### Screening of films with (001) faces that contain nitrogen for a target ionisation energy

Among 9 films with (001) faces that contain nitrogen, a crystal with an ionisation energy of 4.8 eV within 0.2 eV is sought. The ionisation energy is calculated for one candidate at a time, with PBEsol in VASP. For each candidate, the band gap has been obtained in earlier calculations. The values are as follows.

| candidate | crystal structure | film | band gap (eV) |
|---|---|---|---|
| YN(001) | – | 7 Å, Y at the surface | 0.228 |
| ScGaN2(001) | Fd-3m | 4.4 Å | 1.542 |
| TaNO(001) | P2_1/c | 7.7 Å | 1.831 |
| Sc2Al3N5(001) | – | 10 Å, Sc at the surface | 0.298 |
| AlNO4(001) | P2_1 | 7.9 Å | 1.798 |
| AlN(001) | – | 10 Å, Al at the surface | 3.392 |
| AlGaInN3(001) | P2_1 | 14.7 Å | 1.605 |
| SiN2(001) | Pa-3 | 11.1 Å | 3.292 |
| Ta3N5(001) | Cmcm | 10.2 Å | 1.164 |

Among films with (001) faces that contain nitrogen, a larger band gap has mostly gone with a higher ionisation energy in earlier results. The choice of candidate is guided by this.

The first candidate is Sc2Al3N5(001), with a calculated ionisation energy of 2.5 eV. As the last value lies below the target, AlNO4(001), with a larger band gap of 1.798 eV, follows. It yields 8.2 eV. The last two results, joined by a straight line, point to a band gap of about 0.903 eV. The candidate Ta3N5(001), with 1.164 eV, lies closest and gives 4.8 eV. This result is close enough to 4.8 eV, and the crystal is taken as the one sought. In total, three runs were made.